# Locating the strain along [1-100] under uniaxial stress at which MgAl (R-3m) attains a given volume per atom

The aim here is to find the strain along [1-100] under uniaxial stress for which MgAl (R-3m) has a volume per atom of 19.147 Å³, within 0.010 Å³, using PBEsol calculations in VASP. Runs are limited to -3, -2, -1 and 0 %, and no intermediate settings are available.

Starting at -3 %, we obtain 18.861 Å³. Physically, stretching a crystal usually gives it more volume. As the value so far is too low, the next run was made with -1 %, which yields 19.060 Å³.

The last two results define a straight line that meets the target at about -0.1 %. At 0 %, the nearest setting available, the value is 19.148 Å³. This value, 19.148 Å³ at 0 %, meets the target of 19.147 Å³, so three runs were sufficient.